## Finding the pressure that gives Al2Co (P-3m1) a chosen lattice parameter a

Which pressure gives Al2Co (P-3m1) a lattice parameter a of 2.724 Å, within 0.003 Å? Runs with LDA in GPAW settle it. The search is limited to 0, 2, 4 and 8 GPa, as runs at other settings are not possible.

The search starts at 4 GPa, with a result of 2.708 Å.

So far the result is too low. Because pressure usually shortens the lattice parameters, the search moves to 2 GPa, which gives 2.722 Å.

Close enough to the target. Search finished after two runs.